It is to be determined at which strain along [001] under uniaxial stress the mean nearest-neighbour distance of Si6SnC (P-42m) reaches 2.178 Å, within 0.001 Å. This is answered by calculations with PBE in VASP. The available settings are limited to 0, +0.75, +1.5 and +2.25 %, and no runs are possible at other values.

Starting at 0 %, the first result is 2.175 Å.

The value obtained so far is too low. Since stretching a crystal usually moves its atoms apart, the next run is made with +0.75 %, which gives 2.178 Å. At +0.75 %, the calculated value of 2.178 Å is sufficiently close to the target, so no further runs are needed.